Which value of the pressure brings TaCu3As2I2 (Cmm2) to the wanted lattice parameter b

The question was what pressure brings the lattice parameter b of TaCu3As2I2 (Cmm2) to 8.0255 Å, give or take 0.0300 Å. I searched for the answer with PBEsol in GPAW 26.7.0. Of all the settings, only 0, 1.5, 3 and 6 GPa are open to me for runs.

At 3 GPa, the first result was 7.8723 Å.

The value so far was too low. Since pressure usually shortens the lattice parameters, I knew which side to go to, and the next run at 0 GPa gave 8.1802 Å.

A linear estimate from the two latest runs gives about 1.5 GPa. The nearest available setting is 1.5 GPa, and there the result was 8.0109 Å.

That falls within the tolerance, so I did not need further runs. It took three runs in all.